Using PBEsol in the unnamed code, I compute the density of states near the Fermi level of one candidate after another among 11 crystals of space group P-6m2 that contain oxygen until one is at 0.695 states/eV per atom to within 0.020 states/eV per atom. I collected the mean nearest-neighbour distance of the candidates from earlier calculations:

```
candidate  mean nearest-neighbour distance (Å)
Y2MnFeO6                                  1.97
Y2CrCoO6                                  1.97
TaVCO                                     2.04
In2CdGeO6                                 1.99
Y2AlCoO6                                  1.94
In2CdSnO6                                 2.07
HfIn2CdO6                                 2.07
In2CuSnO6                                 2.01
Y2CoNiO6                                  1.93
Y2MnCoO6                                  1.96
Y2MnCrO6                                  1.99
```

I go by a trend among crystals of space group P-6m2 that contain oxygen: a larger mean nearest-neighbour distance usually comes with a lower density of states near the Fermi level.

Starting with In2CdGeO6, I get a density of states near the Fermi level of 0.084 states/eV per atom. That falls short, so I went to a smaller mean nearest-neighbour distance with Y2CoNiO6 (1.93 Å): 0.701 states/eV per atom. That matches 0.695 states/eV per atom within tolerance, so I have my crystal.